# Selecting among crystals that contain palladium by their Fermi velocity

This page records a search among 10 crystals that contain palladium for a Fermi velocity of 10.187 ×10⁵ m/s (tolerance 0.200 ×10⁵ m/s). Each candidate was calculated individually with PBEsol as implemented in VASP. The mean nearest-neighbour distance of each candidate is known from earlier calculations and is listed in the table below.

```json
[
  {"candidate": "AuPd3", "structure": "Pmm2", "mean nearest-neighbour distance (Å)": 2.74},
  {"candidate": "CoNi2Pd", "structure": "R3m", "mean nearest-neighbour distance (Å)": 2.46},
  {"candidate": "In3Pd", "structure": "I4/mmm", "mean nearest-neighbour distance (Å)": 3.07},
  {"candidate": "CuAgPdSn", "structure": "Pmmm", "mean nearest-neighbour distance (Å)": 2.76},
  {"candidate": "Ni2PdPt", "structure": "C2/m", "mean nearest-neighbour distance (Å)": 2.58},
  {"candidate": "ZrPd", "structure": "CsCl type", "mean nearest-neighbour distance (Å)": 2.87},
  {"candidate": "CoPd", "structure": "NiAs type", "mean nearest-neighbour distance (Å)": 2.60},
  {"candidate": "ScGaPd2", "structure": "Heusler", "mean nearest-neighbour distance (Å)": 2.73},
  {"candidate": "Co3Pd", "structure": "Fm-3m", "mean nearest-neighbour distance (Å)": 2.48},
  {"candidate": "CuPdSb2", "structure": "P-3m1", "mean nearest-neighbour distance (Å)": 2.67}
]
```

Within crystals that contain palladium, the mean nearest-neighbour distance and the Fermi velocity have mostly risen together in earlier results, those with a larger mean nearest-neighbour distance having a higher Fermi velocity. The next candidate is chosen accordingly.

The search begins with ZrPd, which gives 5.004 ×10⁵ m/s.

As the result falls short of the target, the search moves to a larger mean nearest-neighbour distance. The next candidate, In3Pd (3.07 Å), yields 10.070 ×10⁵ m/s.

This is the crystal that was looked for, and the search concludes after two runs.